Finding the share of Ca replaced by Zn that gives CaO (rock salt) the wanted lattice parameter a

Here we search for the share of Ca replaced by Zn that gives CaO (rock salt) a lattice parameter a of 4.81 Å, within 0.03 Å. Each run is a calculation with AM05 in SIESTA 5.4.2. For this question, the runs are limited to 0, 25, 50, 75 and 100 %. Other settings cannot be computed here.

For a start, we try 100 %, which gives 4.26 Å. Here is what we know so far: the first run used the end of the range, and its value is too low. The remaining settings all lie on one side of it. Trying 75 % next, we get 4.41 Å. With a straight line through the two latest results, we expect the target near 8 %. The nearest setting we have is 0 %, and there we get 4.79 Å. So the answer is 0 %, where the value is 4.79 Å. That took three runs in all.